### Finding a crystal with a given band gap among crystals of space group I-4m2 that contain oxygen

The target is a band gap of 2.246 eV, with a tolerance of 0.200 eV. There are 13 crystals of space group I-4m2 that contain oxygen to choose from. We calculate them one at a time, with PBE in CP2K. Before these calculations, the structures were relaxed. The method used for that step was LDA. The mean atomic mass does not need to be calculated. The table below gives it for every candidate.

| candidate | mean atomic mass (u) |
|---|---|
| HfNbSiGeO8 | 41.68 |
| TaAlSiGeO8 | 36.39 |
| ZrHfSiGeO8 | 41.54 |
| HfSiGeSnO8 | 43.83 |
| Hf2TiSiO8 | 46.74 |
| TaAlGe2O8 | 40.10 |
| Mn2SeO | 51.21 |
| HfTiO4 | 48.39 |
| TiWO4 | 49.28 |
| Fe2SeO | 51.66 |
| TaAlSi2O8 | 32.67 |
| TiVO4 | 27.13 |
| NbWO4 | 56.79 |

Here is a useful pattern from earlier results. Among crystals of space group I-4m2 that contain oxygen, the band gap is mostly smaller when the mean atomic mass is higher. This guides the search. Let us begin with TaAlSi2O8. Its band gap is 4.074 eV. The result is above what we want. We turn to TaAlGe2O8, which has a higher mean atomic mass of 40.10 u. Its calculation gives 3.973 eV. The value lies above the target. The next candidate should have a higher mean atomic mass. Hf2TiSiO8 has 46.74 u, and it gives 3.878 eV. This result is too high. So we pick a crystal with a higher mean atomic mass. We choose Fe2SeO, whose mean atomic mass is 51.66 u. It gives 0.000 eV. A straight line through the last two results puts the target at a mean atomic mass of about 48.81 u. Of the remaining candidates, HfTiO4 comes nearest (48.39 u), and it gives 2.293 eV. Here we have found the crystal we were looking for. No more candidates need checking.